At what pressure does the Drude plasma energy of Pt (fcc) come to 9.056 eV, within 0.030 eV? To answer this, we ran calculations with PBEsol in the unnamed code at a sequence of settings. The set of settings we were able to run comprises 0, 5, 10 and 20 GPa and nothing else.

Our starting point was 0 GPa, where the calculation gave 8.881 eV. Since the first result was too low and had come from a setting at the edge of the range, every remaining candidate lay on a single side of it. The search moved to 10 GPa, and this run gave 9.207 eV. From a linear estimate based on the last two runs we expected the target at about 5.4 GPa, so we ran at 5 GPa, the closest setting available, and obtained 9.049 eV. This lies within the tolerance, so the search ended here after three runs.